At what pressure does Pd (fcc) have a density of 11.86 g/cm³, within 0.06 g/cm³? This is determined by calculation, using PBE in VASP 6.6.1. Calculations can only be run at the following settings: 0, 5, 10 and 20 GPa.

Starting at 0 GPa, the value obtained is 11.54 g/cm³. The result stands too low, and pressure raises the density. On that basis 10 GPa is chosen next and gives 12.16 g/cm³. On a linear estimate the target lies at roughly 5.2 GPa, so the next run was at 5 GPa. It gives 11.87 g/cm³. 5 GPa gives 11.87 g/cm³, which satisfies the target. In total, three runs were needed.

A complete record of the runs, in order of execution, is given in the table below.

| pressure (GPa) | density (g/cm³) |
|---|---|
| 0 | 11.54 |
| 10 | 12.16 |
| 5 | 11.87 |